## Screening films that contain silicon for a given work function

The aim is to find, among 14 films that contain silicon, one with a work function of 3.936 eV, to within 0.040 eV. Candidates are calculated one after another with PBEsol, using the unnamed plane-wave code. The mean nearest-neighbour distance of each candidate is known from earlier calculations:

```
candidate	crystal structure	film	mean nearest-neighbour distance (Å)
BaSi2(001)	P4_332	15.0 Å	2.6916
Si5C3(11-20)	P3m1	4.8 Å	1.8227
MoSiC2(11-20)	P3m1	4.6 Å	1.8605
TiTaAlSi3(110)	–	8 Å, Al at the surface	2.5267
TaSi3C4(11-20)	P3m1	7.9 Å	1.8630
MnSi(001)	P2_13	4.5 Å	2.3333
Ni2SiGe(001)	P2_1	9.2 Å	2.2869
NbSiAs(100)	P4/nmm	7.0 Å	2.5569
TiTaSi4(010)	Amm2	5.3 Å	2.4856
TaSiC2(11-20)	R3m	4.8 Å	1.8860
NiSi2(110)	fluorite	15.2 Å	2.2983
Hf4Nb2Si3(100)	–	10 Å, Nb at the surface	2.6500
Hf2TaSi2(100)	–	14 Å, Hf at the surface	2.5636
ThCoSi3(100)	I4mm	6.2 Å	2.3858
```

For films that contain silicon, earlier results suggest that mean nearest-neighbour distance and work function move in opposite directions: a larger mean nearest-neighbour distance usually means a smaller work function. This is how the candidates are chosen. The search begins with TiTaSi4(010), whose work function is 4.687 eV. Since the value lies above the target, we take BaSi2(001), whose mean nearest-neighbour distance is larger at 2.6916 Å. Its result is 3.355 eV. From the last two results, a straight line meets the target at a mean nearest-neighbour distance of roughly 2.6017 Å. Among those left, Hf2TaSi2(100) is nearest with 2.5636 Å, and its result is 4.045 eV. Too high, so a larger mean nearest-neighbour distance is wanted next. Hf4Nb2Si3(100), with 2.6500 Å, gives 3.687 eV. Summary after four runs: the wanted crystal should have a mean nearest-neighbour distance somewhere between 2.5636 Å and 2.6500 Å, going by the results and the rule behind the search. The untried candidates all lie outside this range, so the search ends here. The closest value obtained was 4.045 eV, for Hf2TaSi2(100).